## Dependence of the volume per atom of Mo4Te3Se2S3 (Pm) on share of Mo replaced by Nb

The aim is the share of Mo replaced by Nb that brings the volume per atom of Mo4Te3Se2S3 (Pm) to 20.5 Å³ within 0.1 Å³. The calculations use PBE+D3(BJ) in VASP. Calculations are available only at 0, 25, 50, 75 and 100 %.

The first run, at 25 %, gives 20.8 Å³.
With the value too high and only one point available, the direction is unclear. A second run at 0 % gives 20.5 Å³.
This result lies within the tolerance, which ends the search after two runs.